Finding the share of Ge replaced by Sn at which ZnGeO3 (Ibam) reaches a set formation energy

The aim is to find the share of Ge replaced by Sn at which ZnGeO3 (Ibam) has a formation energy of -1.457 eV/atom, to within 0.009 eV/atom. The runs use PBE in GPAW 26.7.0. We can only run the calculations at 0, 25, 50, 75 and 100 %.

At 0 %, the first result is -1.505 eV/atom. The value from the first run, made at the extreme setting, is too low. With only one direction left, we take 50 % next. The result is -1.422 eV/atom. The linear estimate from the last two runs puts the target near 29 %. We run at 25 %, the closest setting available, and get -1.459 eV/atom. This is within the tolerance, so the search ends here.